Task: among 14 crystals of space group I-42m, find one with a band gap of 0.671 eV (tolerance 0.100 eV). Method: PBE, in Quantum ESPRESSO, one candidate per run. The formation energy of each candidate is known from earlier calculations:

| candidate | formation energy (eV/atom) |
|---|---|
| LiMn2InTe4 | -0.40 |
| Mg4TeSe2S | -1.19 |
| BaZr2SnO6 | -2.82 |
| LiZn2InSe4 | -0.79 |
| ZnIn2Se4 | -0.60 |
| ScTi2AuO6 | -2.39 |
| Li2Cu2MoS4 | -0.53 |
| ScTi2AgO6 | -2.55 |
| CaZrAl2O6 | -3.01 |
| BaSrHf2O6 | -3.37 |
| YAlIn2N4 | -0.62 |
| Li4VMnCo2P4 | -0.67 |
| ScAlIn2N4 | -0.67 |
| Al4BiSb2As | -0.17 |

Among crystals of space group I-42m, a higher formation energy has mostly gone with a smaller band gap in earlier results. The choice of candidate follows this trend. Run 1, ScTi2AgO6: 1.549 eV. Since the last result is too high, the next candidate has a higher formation energy: Mg4TeSe2S, at -1.19 eV/atom, giving 2.386 eV. With Mg4TeSe2S, the result moved away from the target. The rule of thumb fails here, so formation energy is not the only factor. The search continues. Since the last result is too high, the next candidate has a higher formation energy: Al4BiSb2As, at -0.17 eV/atom, giving 0.626 eV. This crystal is the one sought, and the search ends.